This search uses PET-MAD-S 1.6 in UPET to find out at which pressure the change in volume per atom of NbRuN2 (P4/mmm) comes to -2.820 %, within 0.100 %. Runs can be done only at 3, 6, 9 and 12 GPa, and at no other settings.

The first run, at 6 GPa, gives -1.916 %. Since the result is above the target and one run cannot show the way, the next run is at 3 GPa. It comes out at -1.002 %. The last two runs, joined by a straight line, suggest about 9.0 GPa. At 9 GPa, the nearest setting on offer, the result is -2.785 %. This is close enough to -2.820 %, and the search ends.